## Screening crystals of space group C2/m by maximum zone-centre phonon frequency without LO shift

To find which of 10 crystals of space group C2/m comes within 10.00 cm⁻¹ of a maximum zone-centre phonon frequency without LO shift of 645.42 cm⁻¹, I ran PET-MAD-S 1.6 in UPET 0.3.1 for one candidate at a time. For each candidate, the bulk modulus is known from previous calculations:

```
candidate	bulk modulus (GPa)
CuAu2Pt3	188
Ta3NbC2	241
HfNbAl6	116
Zr4W3N7	205
Ti4CN3	255
NbMo2Si6	173
Ta2Nb2Mo2C3	234
SiSn3Se8	46
ScAl2In3N6	217
La5SbN4	72
```

The choice of candidates rests on earlier results for crystals of space group C2/m: those with a higher bulk modulus mostly have a higher maximum zone-centre phonon frequency without LO shift.

SiSn3Se8 comes first. The calculation gives 336.75 cm⁻¹.

Below the target. NbMo2Si6 has a higher bulk modulus, 173 GPa, and gives 404.46 cm⁻¹.

Too low. I moved to a higher bulk modulus with Ti4CN3 (255 GPa), which gives 638.45 cm⁻¹.

This is the crystal I was looking for, so the search ends here.